To answer at which biaxial strain in the (001) plane the mean nearest-neighbour distance of MnCoB4 (Pmm2) reaches 1.8696 Å within 0.0040 Å, runs with PBEsol in CP2K are carried out. Within this work, runs are possible at -1.2, 0, +1.2 and +2.4 % and at no other settings.

With 0 % as the first setting, the result is 1.8774 Å. It is known that stretching a crystal usually moves its atoms apart. With the present value too high, the next run therefore uses -1.2 %, which yields 1.8591 Å. The search ends without a match. Between -1.2 % and 0 %, which are neighbours among the available settings, the result passes the target of 1.8696 Å, yet both values stay outside the tolerance. Of the two, 0 % comes closest, at 1.8774 Å, and linear interpolation places the target near -0.5 %.